**Which biaxial strain in the (100) plane gives HfNb2Pb3O9 (Cmmm) the density we want?**

At which biaxial strain in the (100) plane does the density of HfNb2Pb3O9 (Cmmm) reach 9.457 g/cm³, to within 0.010 g/cm³? Calculations with LDA in VASP 6.6.1 can answer that. The calculations can only be run at a fixed set of settings: -1, 0, +1 and +2 %.

The first run, at 0 %, gives 9.534 g/cm³. The result so far is too high, and physics points the way: stretching a crystal usually lowers its density. Moving accordingly to +1 % gives 9.459 g/cm³. That meets the target within the tolerance, so no further runs are needed.